**Finding a target minimum direct gap among crystals that contain arsenic**

We search among 14 crystals that contain arsenic for one with a minimum direct gap of 1.58 eV within 0.07 eV, computing one candidate after the other with TPSS in VASP 6.6.1. All structures were relaxed with PBEsol before these calculations.

We start from the known mean atomic mass of all candidates:

| candidate | structure | mean atomic mass (u) |
|---|---|---|
| AlGa2As3 | P-4m2 | 65.20 |
| Al3Ga2InAs6 | Pm | 65.40 |
| Al3AsP2 | Imm2 | 36.30 |
| Al3AsP2 | P3m1 | 36.30 |
| KNaMg2As2 | P4mm | 43.42 |
| Al5GaAs6 | P3m1 | 54.51 |
| KMgAs | P6_3mc | 46.11 |
| Li6BiAsO8 | P2 | 28.35 |
| GaInAsP | Pmm2 | 72.61 |
| Al3Ga2As3P2 | Imm2 | 50.71 |
| Ga3As2P | P3m1 | 65.00 |
| In2AsP | P-4m2 | 83.88 |
| SrZnAsI | Pmm2 | 88.71 |
| AlGa2InAs4 | I-42m | 72.62 |

We let earlier results guide the choice: for crystals that contain arsenic, the minimum direct gap is mostly smaller where the mean atomic mass is higher.

First we compute KMgAs and find a minimum direct gap of 0.55 eV.

Since the value is too low, we choose Li6BiAsO8, with a lower mean atomic mass of 28.35 u, and obtain 2.16 eV.

The result exceeds the target. Next comes Al3AsP2 (Imm2), whose mean atomic mass is higher at 36.30 u, and it yields 1.62 eV.

That matches the target 1.58 eV within the tolerance, and the search stops at this crystal after three runs.